We search for the pressure that gives HfTi4N5 (Immm) a volume per atom of 9.77 Å³ within 0.02 Å³. The volume per atom is calculated with MACE-MPA-0 in MACE 0.3.16. Only the settings 0, 2, 4 and 8 GPa are available for calculation.

The first run, at 2 GPa, gives 9.98 Å³. The search has so far given a value that is too high. We used the fact that pressure lowers the volume per atom to choose the next setting. That setting is 8 GPa. The result is 9.76 Å³. The target is met within the tolerance. The search ends with this run.